The target is a density of 5.815 g/cm³ for GeSnSe2 (R-3m), with a tolerance of 0.004 g/cm³. The setting varied is strain along [11-20] under uniaxial stress. Each run is a PBEsol calculation in CP2K 2026.2. Calculations can be run at 0, +1.2, +2.4 and +3.6 % and at no other settings.

Starting at 0 % gives a value of 5.845 g/cm³. The value so far is too high. It is known that stretching a crystal usually lowers its density. The next setting is therefore +2.4 %. It gives 5.785 g/cm³. A linear estimate from the last two runs puts the target near +1.2 %. The run is made at +1.2 %, the closest available setting. The result is 5.814 g/cm³. The result meets the target within the tolerance. No further runs are needed.

All runs described above are listed below in the order they were made.

```
strain (%)  density (g/cm³)
0                     5.845
2.4                   5.785
1.2                   5.814
```